Runs with PBEsol in Quantum ESPRESSO are to find the biaxial strain in the (0001) plane at which the density of MgZnO2 (P-6m2) is 4.542 g/cm³, within 0.010 g/cm³. Runs are possible only at -3, -2, -1 and 0 %.

At −3 % the result is 4.666 g/cm³. The value is too high. Since stretching a crystal usually lowers its density, the next setting is −2 %, which gives 4.618 g/cm³.

The last two points, joined by a straight line, give about −0.4 %. Closest available is 0 %, giving 4.522 g/cm³. The target lies between the results at −2 % and 0 %, so next is −1 %: 4.571 g/cm³. The search ends with no setting in tolerance. The results for the neighbouring settings −1 % and 0 % bracket the target of 4.542 g/cm³. 0 % comes closest, at 4.522 g/cm³. Interpolating linearly between them gives about −0.4 %.